For TaPtS4 (P2/m), we search for the pressure that brings the lattice parameter c to 6.011 Å. A result within 0.002 Å counts as a match. The method is optB88-vdW, and the program is CP2K. The runs are limited to 0, 0.5, 1 and 1.5 GPa.

We start at 0 GPa. The result is 6.036 Å. The value so far is too high. We know that pressure usually shortens the lattice parameters. So the next run used 0.5 GPa. It gave 6.026 Å. The direction was right, but the step was too small. A run at 1 GPa, further along, gives 6.015 Å. The last step helped, but it was too small. The next run is at 1.5 GPa, further on. It gives 6.005 Å. The settings 1 GPa and 1.5 GPa are neighbours. The target of 6.011 Å lies between their results. Neither result is within the tolerance. The closest one is 1 GPa, with 6.015 Å. A straight line between the two results reaches the target at about 1.20 GPa.